## Searching crystals that contain oxygen for a target minimum direct gap

Which of 12 crystals that contain oxygen has a minimum direct gap of 2.371 eV, within 0.080 eV? We calculate the minimum direct gap with BLYP in Quantum ESPRESSO, one candidate at a time. Structure relaxation precedes these calculations and uses PBE. The mean atomic mass of each candidate, known beforehand, appears below.

```
candidate  structure  mean atomic mass (u)
TiSnPb2O6       P4mm                 67.70
Y2ScInO6          R3                 43.36
KSrHfBiO6      F-43m                 61.02
LaYO3           P3m1                 55.16
Ta3NbO10          Pm                 56.84
AlGaO3           R3c                 28.94
Y2SiGeO7          Pm                 35.50
SiGeO4         F-43m                 27.45
TiGeO4         F-43m                 30.75
ZrTiPb2O6       Pmm2                 64.95
Sc2AlBiO6         R3                 42.19
CaBi2O4          R3m                 74.58
```

The choice follows a trend seen in earlier results for crystals that contain oxygen. Those with a higher mean atomic mass mostly have a smaller minimum direct gap.

The candidate LaYO3 goes first and gives 4.481 eV.

Since the value is too high, we choose CaBi2O4, whose mean atomic mass is higher at 74.58 u. Its result is 2.229 eV.

That is too low, so the next candidate has a lower mean atomic mass: ZrTiPb2O6, at 64.95 u. It gives 2.479 eV.

From a straight line through the last two points, the target falls at a mean atomic mass of about 69.11 u. We take TiSnPb2O6 (67.70 u), the nearest one left, and get 2.349 eV.

That is within the tolerance, so this crystal is the one sought. The search stops here.